### Share of Nb replaced by Ta as a control parameter for the lattice parameter c of KNbS3 (R3m)

The target is a lattice parameter c of 8.6457 Å for KNbS3 (R3m), within 0.0070 Å. The corresponding share of Nb replaced by Ta is located by a sequence of PET-MAD-S 1.6 calculations in UPET. Runs can be performed at 0, 25, 75 and 100 % and at no other settings.

The first run, at 100 %, gives 8.5093 Å. The search began at an extreme of the available settings. The value obtained there was too low, which leaves only settings on one side. Of these, 75 % is taken next and gives 8.5397 Å. The last step went in the right direction but not far enough. The next run, at 25 %, further along, gives 8.6058 Å. The last step was in the correct direction but too small. A further step to 0 % yields 8.6411 Å. With this result inside the tolerance, the search ends.